This search looked for a crystal among 13 crystals that contain silicon whose band gap was 6.204 eV to within 0.200 eV. Each candidate was calculated separately with PBE0@PBE in GPAW. Before these calculations, the structures had been relaxed with PBEsol.

The table below gives the known mean atomic mass of each candidate.

```
candidate  structure  mean atomic mass (u)
Si7Sn          P-4m2                  39.4
Zr5SiN8        F-43m                  42.6
SiC3             R3m                  16.0
ZrSiO4       P-42_1m                  30.6
SiSnS3           R3c                  48.6
SnSiO4        Pmn2_1                  35.1
SiGeO4        C222_1                  27.5
Si5GeN8           Pm                  23.2
HfSiC2            Cm                  57.6
HfSi2SnO8       Imm2                  40.1
HfSiCO6           P1                  35.0
HfSiO4        I4_1md                  45.1
SiO2           Fd-3m                  20.0
```

The choice was guided by earlier results for crystals that contain silicon: in most of them, a higher mean atomic mass came with a smaller band gap.

1. For the first candidate, Si7Sn, the calculated band gap was 1.383 eV.
2. Since the last result fell short of the target, SiO2 was tried next, as its mean atomic mass of 20.0 u was lower. It gave 7.953 eV.
3. The last two results, joined by a straight line, suggested a mean atomic mass of about 25.2 u. The next run was therefore for Si5GeN8, at 23.2 u, and gave 6.317 eV.

The tolerance was met with this crystal, and the search ended.